Our target is a density of states near the Fermi level of 0.17 states/eV per atom, within 0.02 states/eV per atom, among 10 crystals that contain tantalum. Candidates are calculated one at a time with TM in VASP 6.6.1.

Below, the candidates are listed together with their known mean atomic mass.

| candidate | mean atomic mass (u) |
|---|---|
| TaAu (P4/nmm) | 188.96 |
| TaVSi (P4/nmm) | 86.66 |
| TaNbN2 (Pmma) | 75.47 |
| Ta2NbVN4 (Pmm2) | 70.22 |
| TiTa3C4 (Pm-3m) | 79.85 |
| ZrTa3C4 (Pm-3m) | 85.26 |
| Ta3C2 (R-3m) | 113.37 |
| Ta2Al3Co (R-3m) | 83.63 |
| TaPd2 (I4/mmm) | 131.26 |
| TaRh3 (Cu3Au type) | 122.42 |

Earlier results for crystals that contain tantalum show that those with a higher mean atomic mass mostly have a higher density of states near the Fermi level, and we use this to guide the choice among them.

1. For TaAu, the first candidate, we obtain 1.01 states/eV per atom.
2. Being above the target, this calls for a candidate with a lower mean atomic mass. TaVSi, at 86.66 u, gives 0.74 states/eV per atom.
3. The value lies above the target, so we move to Ta2NbVN4, whose lower mean atomic mass of 70.22 u should help. It gives 0.07 states/eV per atom.
4. The last two results, joined by a straight line, suggest a mean atomic mass of about 72.67 u. Among the remaining crystals, TaNbN2 with 75.47 u is closest. Its result is 0.18 states/eV per atom.

This meets the target of 0.17 states/eV per atom within the tolerance, so the search ends with this crystal.